Calculations with rVV10 (VASP) were used to establish which biaxial strain in the (11-20) plane brings the strain normal to the plane of Ag (hcp) to 0.924 %, with a tolerance of 0.200 %. Runs are restricted to -1.5, -0.75, +0.75 and +1.5 %.

A value of 1.750 % is obtained in the first run, at -1.5 %. The value obtained so far is too high. Since a crystal that is stretched in a plane usually gets thinner across it, the next run uses +0.75 %, which gives -0.699 %. The linear estimate based on the last two runs is about -0.74 %. Running at the nearest available setting, -0.75 %, yields 0.785 %. Since this is within the tolerance, no further runs are needed, and the search is complete after three runs.

For reference, the runs discussed above are summarized below in chronological order.

\begin{tabular}{lr}
\hline
strain (\%) & normal strain (\%) \\
\hline
-1.5 & 1.750 \\
0.75 & -0.699 \\
-0.75 & 0.785 \\
\hline
\end{tabular}